## Finding the biaxial strain in the (0001) plane that gives BaAlGeH (P3m1) a target density

The goal is a density of 4.723 g/cm³, within 0.010 g/cm³, for BaAlGeH (P3m1), and the setting we vary is the biaxial strain in the (0001) plane. All runs use r2SCAN in VASP 6.6.1. The calculations can only be carried out at -2, -1, 0, +1 and +2 %, so the answer has to come from among these settings.

A first run at +2 % comes out at 4.474 g/cm³.

Our current value is too low. Physics points the way here: stretching a crystal usually lowers its density. Following that, we moved to 0 % and obtained 4.597 g/cm³.

From a straight line through the previous two points, the target should lie at roughly −2.0 %. Running at the nearest setting, −2 %, gives 4.724 g/cm³.

With that, the result sits within the tolerance of the target, and the search closes after three runs.